## Finding the strain along [001] under uniaxial stress that brings Zr2HfTiO8 (P-42m) to a chosen volume per atom

This search asks which strain along [001] under uniaxial stress gives Zr2HfTiO8 (P-42m) a volume per atom of 11.116 Å³, to within 0.010 Å³. Each step is a PBE calculation in CP2K. Only the settings -1.5, 0, +1.5 and +3 % are available for calculation.

The first run, at 0 %, gives 11.055 Å³. The value so far is too low. Since stretching a crystal usually gives it more volume, the next run moves to +3 %, which gives 11.175 Å³. A linear estimate from the last two results points to about +1.5 %. We run the closest setting, +1.5 %, and get 11.116 Å³. The value falls inside the tolerance around the target, which ends the search after three runs.